We screened 11 crystals of three elements for a band gap of 1.516 eV, within 0.100 eV, by calculating one candidate at a time with LDA in GPAW 26.7.0. The crystal structures had been relaxed with HSE06 before these calculations. Each candidate is listed below together with its known mean atomic mass.

```
candidate,structure,mean atomic mass (u)
B4AsP3,I-42m,26.4
KNbO3,cubic perovskite,36.0
Pb3TeSe2,P2/m,151.2
Mg5TeSe4,I4/m,56.5
Ca2PbO4,I4/mmm,50.2
LuVO4,I4_1/amd,48.3
Li2CO3,P6_3/mcm,12.3
ZrTiO4,Pmmm,33.8
InAlN2,Pna2_1,42.5
ZnSnAs2,I-42d,83.5
ZrSnO4,Pmmm,45.7
```

Earlier results for crystals of three elements showed that those with a higher mean atomic mass mostly had a smaller band gap. This trend guided the choice of candidates. The calculation for InAlN2, the first candidate, yielded 1.698 eV. Since the value exceeded the target, the next candidate was chosen with a higher mean atomic mass. The calculation for LuVO4 (48.3 u) yielded 2.920 eV. Against the expected tendency, LuVO4 gave a value further from the target. The mean atomic mass was therefore not the only factor, and the search went on. To lower the result, we selected Mg5TeSe4, whose mean atomic mass of 56.5 u was higher, and obtained 1.319 eV. As the result was too low, Ca2PbO4 followed, with a lower mean atomic mass of 50.2 u. It gave 1.559 eV. The target was met by Ca2PbO4, at 1.559 eV, after four runs.